Adjusting the share of Si replaced by Hf to obtain a target mean nearest-neighbour distance for Si2GeSnO8 (Imm2)

The question addressed here was at which share of Si replaced by Hf the mean nearest-neighbour distance of Si2GeSnO8 (Imm2) would equal 1.996 Å to within 0.009 Å. It was answered with SevenNet-l3i5 calculations in SevenNet. The grid of settings comprised 0, 25, 50, 75 and 100 % only.

A first calculation was made at 75 % and gave 1.937 Å.

The value was too low. To establish which way to proceed, a second run was carried out at 25 %, with the result 1.851 Å.

The direction was therefore reversed, and the run at 100 % gave 1.992 Å.

This lay close enough to the target of 1.996 Å, and the search stopped after three runs.